**GaInS2 (P-3m1): setting the minimum direct gap by means of the biaxial strain in the (0001) plane**

To determine the biaxial strain in the (0001) plane at which GaInS2 (P-3m1) attains a minimum direct gap of 0.86 eV, within 0.03 eV, a series of PBE+D3(BJ) calculations was carried out in VASP. Only the settings -1.5, -0.75, 0, +0.75 and +1.5 % can be examined, as the runs are restricted to these values.

The value obtained at 0 %, the starting point, is 1.01 eV. Since the value exceeds the target and one run gives no indication of direction, the next calculation is placed at +1.5 %, yielding 0.72 eV. According to a linear estimate from the last two runs, the target lies near +0.78 %. At +0.75 %, the nearest setting available, the calculation yields 0.87 eV. This is close enough to the target of 0.86 eV, and the search ended after three runs.